The biaxial strain in the (001) plane is varied until the density of VWO4 (Cmmm) comes to 8.077 g/cm³, within 0.020 g/cm³. The runs use LDA in Quantum ESPRESSO. A run can be set up at -2, -1, 0, +1 and +2 %, but not at any other setting.

At +1 %, the first value is 8.192 g/cm³. So far the result is too high. It is known that stretching a crystal usually lowers its density. This points to +2 % as the next setting, which gives 8.090 g/cm³. This result is close enough to the target, so no further run is needed.